To find the share of O replaced by S at which Zn5CdO6 (P3m1) had a volume per atom of 14.6 Å³, within 0.4 Å³, a series of LDA calculations was run in VASP. Runs were possible at 0, 33.3, 50, 83.3 and 100 % and at no intermediate or further settings.

Starting at 0 %, the first result was 12.1 Å³. Since the first run was at the limit of the range and gave too low a value, every remaining candidate lay on one side of it. The following run used 33.3 % and returned 14.4 Å³. The result lay within the tolerance of the target, so the search for 14.6 Å³ was complete after two runs.